The aim is to find the biaxial strain in the (0001) plane at which the minimum direct gap of K2NaCl3 (P-3m1) reaches 6.176 eV, within 0.010 eV. This is determined by calculations with HSE06@PBE in GPAW. The geometries were taken from an earlier relaxation carried out with PBE. Calculations are available only at the following settings: -2.4, -1.2, 0, +1.2 and +2.4 %.

Starting at 0 %, the value obtained is 6.253 eV. The target has been exceeded. A second point is needed to determine the direction, so a run at -2.4 % follows, giving 6.324 eV. From the last two points, a linear estimate puts the target at roughly +2.6 %. Using +2.4 %, the nearest available setting, the calculation gives 6.099 eV. A linear estimate based on the last two results places the target near +0.8 %. The run is made at the closest available setting, +1.2 %, and yields 6.176 eV. The result matches the target within the tolerance, and the workflow stops after four runs.